Target: a lattice parameter a of 5.75 Å ± 0.01 Å for ZnHgSnS4 (I-4). Parameter varied: share of S replaced by Se. Method: PBEsol, VASP. The available settings are limited to 0, 25, 50, 75 and 100 %, and each run uses one of these.

Run 1, at 50 %, gives 5.70 Å. The result lies below the target. A single run cannot indicate the direction of change, so a second is made at 100 %, returning 5.80 Å. Drawing a straight line through the two latest results puts the target near 75 %, so the next run is at 75 %. It gives 5.75 Å. The result agrees with the target of 5.75 Å to within the tolerance, so the search is complete after three runs.